The task is to find, among 8 crystals of space group P-43m, one with a band gap of 4.530 eV within 0.030 eV. Candidates are calculated one after another using mBJ in VASP. The geometries come from an earlier relaxation with r2SCAN. The table below lists the mean atomic mass of each candidate, which is already known.

```
candidate,mean atomic mass (u)
In4Sb3P,107
Hf3TiO8,59
Hf4CoIr3Sb4,153
Ga3AlAs4,67
Y2Mg3Sb4,82
Y2Mg3As4,61
Y2Mg3P4,42
Y2Mg3Bi4,121
```

Among crystals of space group P-43m, a higher mean atomic mass has mostly gone with a smaller band gap in earlier results. This helps us decide which candidate to try. Our first candidate, Hf4CoIr3Sb4, gives 1.256 eV. The result is below the target, so we move to a crystal with a lower mean atomic mass. We choose Hf3TiO8 (59 u), which gives 4.517 eV. That matches the target of 4.530 eV within the tolerance, and the search is complete after two runs.